Target: a minimum direct gap of 0.69 eV, within 0.06 eV, among 16 crystals that contain sulfur. Calculations are PBEsol+D3 in GPAW 26.7.0, one candidate per run. Before these runs, the structures were relaxed with PBE. The mean atomic mass is already known for every candidate and is listed below.

| candidate | structure | mean atomic mass (u) |
|---|---|---|
| Zn2CdTeS2 | Imm2 | 72.5 |
| Zn3CdTe2S2 | P-4m2 | 78.5 |
| CdPbS2 | R3m | 95.9 |
| CdZnS2 | R3m | 60.5 |
| ZnS | P6_3mc | 48.7 |
| Cd2SeSO8 | Pm | 38.7 |
| KS | P-62m | 35.6 |
| NaS | P-62m | 27.5 |
| MgZn3S4 | Pmm2 | 43.6 |
| Zn7HgS8 | P3m1 | 57.2 |
| MgZn7S8 | P3m1 | 46.2 |
| Zn2BeTeS2 | Imm2 | 55.2 |
| CaZn2TeS2 | Imm2 | 60.4 |
| Zn2CdHgS4 | P3m1 | 71.5 |
| CuSbSO | R3m | 58.3 |
| MgZn2HgS4 | P3m1 | 60.5 |

Earlier results for crystals that contain sulfur show that those with a higher mean atomic mass mostly have a smaller minimum direct gap. I use this to choose the next candidate.

1. Candidate 1 is KS. Result: 1.69 eV.
2. That is too high, so next is a crystal with a higher mean atomic mass: CdZnS2, at 60.5 u. It gives 1.12 eV.
3. The linear estimate from the last two results is a mean atomic mass of about 79.3 u. The closest remaining candidate is Zn3CdTe2S2, at 78.5 u, which gives 0.71 eV.

Close enough to 0.69 eV. This is the one.